This experiment determines, with r2SCAN in VASP, the pressure at which Ti4AlCoN2 (P-6m2) has a lattice parameter a within 0.001 Å of 2.929 Å. Calculations can be carried out at the following settings only: 0, 1.5, 3 and 4.5 GPa.

First setting: 0 GPa. Result: 2.951 Å.

At this stage the result is too high, and pressure usually shortens the lattice parameters. Setting 1.5 GPa is therefore run next. It gives 2.944 Å.

On a linear estimate the target lies at about 4.7 GPa. Of the settings available, 4.5 GPa is nearest. It gives 2.929 Å.

This is within the tolerance, and the search ends.